At which biaxial strain in the (0001) plane the maximum zone-centre phonon frequency without LO shift of MoP (NiAs type) comes to 455.84 cm⁻¹, within 1.00 cm⁻¹, is settled here by calculations with PBEsol in the unnamed code. Only the settings 0, +1, +2 and +3 % were available for the runs.

A first run is made at +3 % and gives 441.61 cm⁻¹. Because the opening run already used the outermost setting and came out too low, the search could move in one direction only. The next run used +2 %, with the result 448.73 cm⁻¹. The last two runs, joined by a straight line, place the target at about +1.0 %. At +1 %, the nearest setting to that, the result is 455.81 cm⁻¹. With this value inside the tolerance, the search is complete after three runs.